**Setting the biaxial strain in the (001) plane to hit a target minimum direct gap for Mg3Zn3Se5S (Cm)**

The minimum direct gap of Mg3Zn3Se5S (Cm) should come to 2.426 eV, within 0.010 eV. I searched for the biaxial strain in the (001) plane that does this, using HSE06@PBE in GPAW. All crystal structures come from an earlier relaxation with r2SCAN. Keep in mind that the settings are limited to 0, +0.75, +1.5 and +2.25 %.

At +1.5 %, the result was 2.529 eV.

That was above the target, and one run can't show the direction. A second run at +0.75 % gave 2.633 eV.

Drawing a straight line through the last two points gives about +2.24 %. The closest I could run was +2.25 %, which gave 2.424 eV.

This lies within the tolerance of the target. The search took three runs.